### The maximum zone-centre phonon frequency without LO shift of SiC (zinc blende) as a function of biaxial strain in the (111) plane: work so far

Using PBEsol in VASP 6.6.1, we search for the biaxial strain in the (111) plane that brings the maximum zone-centre phonon frequency without LO shift of SiC (zinc blende) to 806 cm⁻¹, accepting any result within 1 cm⁻¹. The setup allows runs at -1, -0.5, 0, +0.5 and +1 % only, and nothing in between.

Our first calculation was done at 0 %. It gives 786 cm⁻¹.

The result falls short of the target, but one run alone cannot show which way to move. We therefore ran +0.5 %, which gives 783 cm⁻¹.

The direction was wrong. On the other side, at −1 %, the result is 807 cm⁻¹.

This lies close enough to the target value of 806 cm⁻¹, so no further runs are needed.

If we interpolate between the runs, the setting for exactly 806 cm⁻¹ comes out near −0.952 %.